# Tuning the band gap of Si2N2O (Cmc2_1) through the pressure

This search seeks the pressure for which the band gap of Si2N2O (Cmc2_1) equals 7.7 eV within 0.1 eV. All runs are PBE0 calculations in Quantum ESPRESSO 7.5. The structures were not relaxed with the method used here but with PBEsol. Only the settings 0, 1.5, 3 and 6 GPa are available for calculation.

Run 1 is at 0 GPa and gives 7.3 eV.
At the starting setting, which lies at one end of the range, the value came out too low. All remaining candidates lie on one side of this setting. Of these, 1.5 GPa was run next. Its result is 7.4 eV.
A linear estimate from the last two runs places the target near 6.0 GPa. The run at 6 GPa, the nearest available setting, gives 7.7 eV.
This is within the tolerance. The search is complete.